Here is our question. At which biaxial strain in the (001) plane does the volume per atom of Si3N4 (Fd-3m) reach 8.33 Å³, within 0.01 Å³? We answer it with PBEsol calculations in Quantum ESPRESSO 7.5. Only the following settings can be chosen for a run: -0.5, 0, +0.5 and +1 %.

First we try +1 %. We obtain 8.39 Å³. The current value is too high. Here the physics helps, since stretching a crystal usually gives it more volume. The next setting is therefore 0 %. It gives 8.28 Å³. From the last two runs, a linear estimate gives about +0.45 %. The nearest available setting is +0.5 %. It yields 8.33 Å³. This value lies within the tolerance. The search ends after three runs.

Here are all the runs from this text, one per row, in the order they were made.

| strain (%) | volume per atom (Å³) |
|---|---|
| 1 | 8.39 |
| 0 | 8.28 |
| 0.5 | 8.33 |